Task: find the biaxial strain in the (110) plane at which the in-plane stress of TaCo3 (Cu3Au type) reached -8.917 GPa, within 0.800 GPa. Calculations were run with PBEsol in GPAW. Runs were possible only at -1.5, -0.75, +0.75 and +1.5 %.

The first run, at +0.75 %, gave 4.104 GPa.
Result too high. Because more stretching needs more tensile stress, the search moved to -0.75 %, which returned -4.312 GPa.
A straight line through the last two runs reached the target at about -1.57 %. The nearest available setting was -1.5 %, which gave -8.847 GPa.
The search ended here, since the result was inside the tolerance. Total: three runs.